Setting the volume per atom of RuPbO4 (Cmmm): a search over pressure

At which pressure does the volume per atom of RuPbO4 (Cmmm) reach 12.074 Å³, within 0.050 Å³? This is answered with PBE calculations in VASP 6.6.1. Runs are available only at 0, 4, 8 and 12 GPa.

Run 1 at 0 GPa yields 12.996 Å³. Pressure lowers the volume per atom. With the value too high, the next run uses 8 GPa and gives 12.309 Å³. From a straight line through the two latest results, the target is expected near 10.7 GPa. At 12 GPa, the nearest setting available, the result is 12.048 Å³. The target was 12.074 Å³. This result is within tolerance, and the search stops here.